**Searching among crystals with the Heusler structure that contain germanium for a crystal with a prescribed lattice parameter a**

The aim of this numerical experiment is to find, among 9 crystals with the Heusler structure that contain germanium, one whose lattice parameter a is 5.60 Å within 0.03 Å. The lattice parameter a is calculated with PBEsol in VASP 6.6.1, one candidate at a time. Already available for every candidate is the mean atomic mass, listed in the following table.

| candidate | mean atomic mass (u) |
|---|---|
| LiNi2Ge | 49.2 |
| MnRh2Ge | 83.3 |
| Eu2AuGe | 143.4 |
| LiPd2Ge | 73.1 |
| Cu2AgGe | 76.9 |
| FeCo2Ge | 61.6 |
| InCo2Ge | 76.3 |
| Co2ReGe | 94.2 |
| LiAg2Ge | 73.8 |

For crystals with the Heusler structure that contain germanium, earlier results indicate that a higher mean atomic mass mostly comes with a larger lattice parameter a, so the next candidate is picked accordingly.

The calculation for Co2ReGe, the first candidate, yields 5.80 Å. This is too high, so the next candidate should have a lower mean atomic mass. We choose MnRh2Ge, whose mean atomic mass is 83.3 u, and obtain 6.00 Å. Against the expectation, the value for MnRh2Ge lies further from the target, which shows that the mean atomic mass does not determine the outcome by itself. We proceed with the search. Because the last result is too high, we move to LiPd2Ge, whose mean atomic mass of 73.1 u is lower. The calculation yields 5.99 Å. The result is above the target, so we continue with LiNi2Ge, a candidate with a lower mean atomic mass (49.2 u), and obtain 5.60 Å. With this value inside the tolerance, the crystal sought has been found, and the search ends after four runs.